The volume per atom of 9 crystals that contain tellurium is to be calculated with PET-OMat-S in UPET, one candidate at a time, until one meets 28.996 Å³ within 0.600 Å³.

Each candidate's mean atomic mass, already known, appears in the table below.

| candidate | mean atomic mass (u) |
|---|---|
| Be4CdTe5 (I-4m2) | 78.6 |
| Pb3Te2Se (P-6m2) | 159.3 |
| Zn2CdHgTe4 (I-4) | 119.3 |
| TaNbTe5 (Pm) | 130.3 |
| MgPb3Te2Se2 (P3m1) | 132.4 |
| Cd3TeSeS (Cm) | 96.0 |
| Mn3CdTe4 (P-3m1) | 98.5 |
| Be2Cd3TeS4 (I-4m2) | 61.1 |
| HgPbTeSe (P3m1) | 153.6 |

For crystals that contain tellurium, earlier results indicate that the volume per atom is mostly larger where the mean atomic mass is higher, and the search made use of this.

The search starts with TaNbTe5, for which the volume per atom is 36.238 Å³.

The value exceeds the target, so the next candidate has a lower mean atomic mass. This is Be4CdTe5, with 78.6 u, and it gives 25.119 Å³.

Following a linear estimate of about 96.6 u for the mean atomic mass, we choose Cd3TeSeS, the closest remaining candidate at 96.0 u, and obtain 30.555 Å³.

After three runs, no untried candidate remains with a mean atomic mass between 78.6 u and 96.0 u, which is the interval where the results and the guiding rule place the wanted crystal. Of the crystals computed, Cd3TeSeS came closest, with 30.555 Å³.